**Crystals of four elements: locating a crystal with a chosen band gap**

The goal is a band gap of 3.344 eV, within 0.100 eV. We test 12 crystals of four elements one by one, using revTPSS in VASP 6.6.1.

The table lists the mean nearest-neighbour distance of each candidate, taken from earlier calculations.

| candidate | structure | mean nearest-neighbour distance (Å) |
|---|---|---|
| LaCN2Cl | P2_1/m | 1.856 |
| Ga2CuPS2 | I-4m2 | 2.315 |
| TiNbCrN3 | P3m1 | 2.102 |
| Hf2SiGeO8 | Imm2 | 1.873 |
| Nb3Co3Ru5Mo | Pmm2 | 2.626 |
| Ti2MoSi4Ge2 | C222 | 2.534 |
| SnPbTeSe | P4/mmm | 3.120 |
| CsLiSO | P3m1 | 2.161 |
| Al5NiCuPt2 | P3m1 | 2.460 |
| KScZr2O6 | Amm2 | 2.107 |
| SrCaSn2O6 | Fm-3m | 2.199 |
| ZrHfTi2O8 | I-4 | 1.916 |

Among crystals of four elements, those with a larger mean nearest-neighbour distance mostly have a smaller band gap, according to earlier results. The search uses this trend.

The first candidate is Ga2CuPS2. Its band gap comes out at 0.523 eV. Since the value is too low, we try LaCN2Cl. Its mean nearest-neighbour distance of 1.856 Å is smaller. The result is 3.410 eV. The tolerance is met. The search is complete after two runs.